I looked for a crystal among 11 crystals of space group P4mm that contain oxygen with a maximum zone-centre phonon frequency without LO shift of 776.4 cm⁻¹, give or take 10.0 cm⁻¹. Each candidate was calculated in turn with MACE-MPA-0+D3(BJ) in MACE.

Earlier calculations already give the volume per atom for all candidates. Here they are:

| candidate | volume per atom (Å³) |
|---|---|
| NaZr2BiO6 | 14.752 |
| ZnSn3O4 | 17.180 |
| MgSn5O6 | 17.869 |
| SrTiO3 | 12.051 |
| CaTi3Pb2O9 | 12.398 |
| SrTi2PbO6 | 12.348 |
| ZrHfPb2O6 | 14.614 |
| LiBiO2 | 14.370 |
| KYTaInO6 | 13.527 |
| CdPbO2 | 17.867 |
| NaHf2BiO6 | 14.085 |

Earlier results for crystals of space group P4mm that contain oxygen show that those with a larger volume per atom mostly have a lower maximum zone-centre phonon frequency without LO shift. I used this to guide the choice.

The search starts at SrTi2PbO6, whose maximum zone-centre phonon frequency without LO shift is 792.4 cm⁻¹. Above the target, so I went to a larger volume per atom. KYTaInO6 (13.527 Å³) gives 780.8 cm⁻¹. This crystal fits the target within the tolerance, and I stopped the search after two runs.